### Target density of Ba2HfPbO6 (P4/mmm): scan over biaxial strain in the (001) plane

Calculations with PET-MAD-S 1.6+D3(BJ) in UPET were used to find the biaxial strain in the (001) plane giving Ba2HfPbO6 (P4/mmm) a density of 8.203 g/cm³, within 0.020 g/cm³. Only the settings 0, +1, +2 and +3 % were available for the runs.

The run at 0 % came first and gave 8.339 g/cm³. The next setting, +2 %, was chosen on the side indicated by the fact that stretching a crystal usually lowers its density, as the value so far was too high. It gave 8.093 g/cm³. A straight line through the last two runs reached the target at about +1.1 %. The nearest setting available, +1 %, gave 8.214 g/cm³. The result fell within the tolerance, and no further runs were needed.